We seek the strain along [001] under uniaxial stress at which the mean nearest-neighbour distance of GaIn5As5N (Cm) comes to 2.4560 Å, within 0.0004 Å. Each run is a calculation with PET-OMat-S in UPET. Only the settings -1.5, -0.75, 0, +0.75 and +1.5 % can be computed.

The first run, at +1.5 %, gives 2.4642 Å. The value so far is too high. It is known that stretching a crystal usually moves its atoms apart. The next setting is therefore 0 %, on the side this points to. It gives 2.4597 Å. A linear estimate from the last two runs puts the target near -1.23 %. We run at -1.5 %, the closest available setting, and obtain 2.4558 Å. This meets the target of 2.4560 Å within the tolerance. The search stops after three runs.

For reference, the next table records every run in this section. The rows follow the order in which the runs were made.

| strain (%) | mean nearest-neighbour distance (Å) |
|---|---|
| 1.5 | 2.4642 |
| 0 | 2.4597 |
| -1.5 | 2.4558 |